Calculations with PBE in the unnamed plane-wave code were used to determine at which share of Se replaced by Te the density of Cd2SeS (P3m1) came to 5.16 g/cm³, within 0.01 g/cm³. Only the settings 0, 33.3, 66.7 and 100 % were available for the runs.

The search began at 66.7 %, which gave 5.12 g/cm³.

The value lay below the target, but one run did not indicate the direction of change. A second run at 33.3 % gave 5.07 g/cm³.

A linear estimate from the last two runs put the target at about 93 %, so the next run was made at the nearest available setting, 100 %. It gave 5.16 g/cm³.

This met the target within the tolerance, which concluded the search.